This search looked among 11 crystals that contain yttrium for one with an effective hole mass of 1.028 mₑ, within 0.030 mₑ. Candidates were calculated one after another using PBE in VASP.

Before the search, the band gap of each candidate was already known from earlier calculations:

```
candidate  structure  band gap (eV)
YAl2InN4       P-42m            1.3
Y4ScInN6          Cm            0.7
CaYScO4         I4mm            3.5
SrYGaO4         I4mm            3.8
YAl2InN4          Pm            1.1
Y2ScIn3N6         Pm            0.8
Y4Br3ClO4       I4mm            4.7
LiYSeO          P3m1            1.5
YScO3           Pnma            4.5
YSc3Al2N6         Pm            1.0
Y3AlInN5          Cm            1.8
```

Candidates were chosen using a trend seen in earlier results for crystals that contain yttrium, where a larger band gap mostly came with a larger effective hole mass.

The search began with CaYScO4, whose effective hole mass came out as 1.380 mₑ.

Being too high, this pointed to a crystal with a smaller band gap. The choice was LiYSeO, with 1.5 eV, and it gave 0.605 mₑ.

The result was below the target, and the next candidate was chosen with a larger band gap. This was Y3AlInN5 (1.8 eV), which gave 1.014 mₑ.

This was the crystal that had been looked for, and the search ended after three runs.